**Selection among crystals of space group Imm2 by formation energy**

The search covers 11 crystals of space group Imm2. Its aim is a formation energy of -1.53 eV/atom, within 0.06 eV/atom. Each step is one calculation with PW91 in SIESTA.

The volume per atom of every candidate is known from earlier calculations. It is listed below.

| candidate | volume per atom (Å³) |
|---|---|
| In7As2P3N2 | 24.249 |
| TaNbSb2 | 21.769 |
| GaIn2Sb3 | 34.621 |
| TiTaN2 | 10.435 |
| RbLaCuO3 | 15.988 |
| Al2CuAg | 15.423 |
| HfTa2Nb2C5 | 11.529 |
| Al7As2P3N2 | 18.193 |
| Ga7As2P3N2 | 19.009 |
| Hf2TiCN2 | 11.436 |
| HfNb2Mo2C5 | 11.217 |

For crystals of space group Imm2, the volume per atom and the formation energy tend to rise together. A larger volume per atom usually means a higher formation energy. The search uses this pattern.

Candidate one is HfTa2Nb2C5. The calculated value is -0.77 eV/atom.

This is above the target. The next candidate should have a smaller volume per atom. The choice is HfNb2Mo2C5 (11.217 Å³), which gives -0.45 eV/atom.

The result for HfNb2Mo2C5 moved away from the target. This runs against the rule of thumb. So the volume per atom is not all that counts. The search goes on. Being too high, the result points towards a smaller volume per atom. The choice falls on TiTaN2 (10.435 Å³), which gives -1.54 eV/atom.

This crystal meets the target of -1.53 eV/atom. The search ends here.